# Finding the pressure at which C (diamond) reaches a wanted volume per atom

We look for the pressure at which C (diamond) has a volume per atom of 5.522 Å³ (to within 0.005 Å³), using PET-OMAD-S+D3(BJ) in UPET. Runs can be performed at 0, 2, 4, 6 and 8 GPa, but not at any intermediate setting.

At 6 GPa, the first result is 5.488 Å³. Because pressure lowers the volume per atom, a value that is too low points toward 4 GPa. That run gives 5.513 Å³. Going further in the same direction, to 2 GPa, yields 5.538 Å³. We close the search with 4 GPa as the best setting, at 5.513 Å³, though it is outside the tolerance. The target of 5.522 Å³ lies between the results for the neighbours 2 GPa and 4 GPa, and a straight line between them meets it at about 3.3 GPa.